To find which of 14 crystals that contain aluminium has a minimum direct gap of 2.41 eV, within 0.20 eV, we run PBE calculations in Quantum ESPRESSO on one candidate at a time. The structures used here come from an earlier relaxation with PBEsol, a different method. Each candidate's mean atomic mass is already available:

```
candidate,mean atomic mass (u)
Zn3AlInO6 (R3m),39.45
Al3AsP2 (P3m1),36.30
AlBiO4 (P-42_1m),49.99
AlIn3O6 (Cm),46.74
Al5GaP6 (Pmm2),32.54
La2ScAlO6 (I4/m),44.58
La2ScAlO6 (Fm-3m),44.58
AlNO4 (I-4),17.50
AlBi3O6 (R3),74.99
Al5AsP4 (I-4),33.37
Al2GaInSe6 (R3),71.23
Cs2AlAgF6 (Fm-3m),51.47
Sc2AlGaO6 (R3),28.26
AlN (wurtzite),20.49
```

For crystals that contain aluminium, earlier results suggest that the minimum direct gap is mostly smaller when the mean atomic mass is higher. We let this guide the search.

Candidate one is AlN, and its minimum direct gap is 4.17 eV. Since the value is too high, the next candidate has a higher mean atomic mass: Al3AsP2 with 36.30 u, giving 2.39 eV. This crystal meets the target within the tolerance, and the search ends after two runs.